Search over thickness of a film with (100) faces for a wanted ionisation energy of TiO2 (P4_2/mnm)

For TiO2 (P4_2/mnm), the thickness of a film with (100) faces was sought at which the ionisation energy equals 8.82 eV, within 0.02 eV. The answer was obtained from HSEsol calculations in VASP 6.6.1. All structures used here had first been relaxed with PBEsol. Runs can only be carried out at the following settings: 4.6, 6.9, 9.2 and 11.5 Å.

A first run was made at 6.9 Å and gave 8.95 eV.

Too high a value was obtained, and one run does not show which way to go. A second run at 9.2 Å gave 8.82 eV. The search was finished after two runs: at 9.2 Å, 8.82 eV was obtained, which meets the target of 8.82 eV.